The goal is to find, among 14 crystals that contain ruthenium, a crystal with a density of 5.279 g/cm³. A deviation of 0.200 g/cm³ is accepted. The density of each candidate is computed separately with HSE06 in the unnamed plane-wave code.

Below, the candidates are listed with their known mean atomic mass.

| candidate | mean atomic mass (u) |
|---|---|
| Ru8SiGe7 (R3) | 84 |
| In2Ru (P4/mmm) | 110 |
| SrRu2O6 (P-31m) | 43 |
| BaCaInRuO6 (F-43m) | 49 |
| Ca2LiRuO6 (I4/m) | 28 |
| RuSn2 (I4/mcm) | 113 |
| Al4Co2CuRu (I4/mmm) | 49 |
| FeCoRuGe (F-43m) | 72 |
| TiRu2MoN4 (P3m1) | 50 |
| Al2CuRu3 (P4/mmm) | 70 |
| Al2Ru (Cmcm) | 52 |
| Ir3RuO8 (Immm) | 67 |
| V7Ru (I4/mmm) | 57 |
| Ta2RuCN2 (Pm) | 84 |

Among crystals that contain ruthenium, a higher mean atomic mass mostly goes with a higher density. The search uses this rule to choose the next candidate. The calculation for Al2CuRu3 comes first. It yields 8.977 g/cm³. This is too high. A crystal with a lower mean atomic mass is next: Ca2LiRuO6, with 28 u. It gives 4.287 g/cm³. The target is estimated at a mean atomic mass of about 37 u by a straight line through the last two points, and SrRu2O6, with 43 u, is the closest remaining choice. It gives 5.256 g/cm³. The search stops at SrRu2O6. Its value of 5.256 g/cm³ lies close enough to 5.279 g/cm³.